Calculations with BLYP in VASP 6.6.1 were used to find the biaxial strain in the (001) plane at which ZrC (rock salt) has a density of 6.264 g/cm³, within 0.010 g/cm³. Only 0, +0.75, +1.5 and +2.25 % are available as settings for these runs.

The search was started at 0 %, where 6.339 g/cm³ was obtained.

Because the result so far was too high and stretching a crystal usually lowers its density, +1.5 % was chosen next. It gave 6.198 g/cm³.

A straight line through the last two runs reaches the target at about +0.80 %. The nearest available setting, +0.75 %, was run next and gave 6.268 g/cm³.

The target is met at +0.75 %, where 6.268 g/cm³ was obtained. Three runs were needed in all.